This part searches for a value of the biaxial strain in the (001) plane that brings the in-plane stress of AlCuAgPt (Pmmm) to 1.97 GPa. Results within 0.40 GPa count as a match. The method is PBEsol, and the program is VASP. We were limited to runs at -1.6, -0.8, +0.8 and +1.6 %.

The first run, at -0.8 %, gives -1.99 GPa. So far the result is too low. Since more stretching needs more tensile stress, the next setting should be +1.6 %. The run with +1.6 % gives 3.19 GPa. The last two runs define a straight line. This line reaches the target at roughly +1.03 %. The run at the nearest setting, +0.8 %, gives 1.73 GPa. The result matches 1.97 GPa within the tolerance. So the search stops after three runs.